# Progress on finding the pressure that gives TaNbSi2 (R-3m) the wanted volume per atom

At what pressure does the volume per atom of TaNbSi2 (R-3m) come to 15.6 Å³, within 0.1 Å³? To answer this, we ran calculations with PBEsol in GPAW at a sequence of settings. The calculations could only be carried out at 0, 4, 8 and 12 GPa, so the answer has to be read from these settings.

Our starting point was 8 GPa, where the calculation gave 15.9 Å³. Since pressure lowers the volume per atom, and the value found so far was too high, the search shifted to 12 GPa, where the result was 15.6 Å³. The result matches the target of 15.6 Å³ within the tolerance, and with two runs made the search was finished.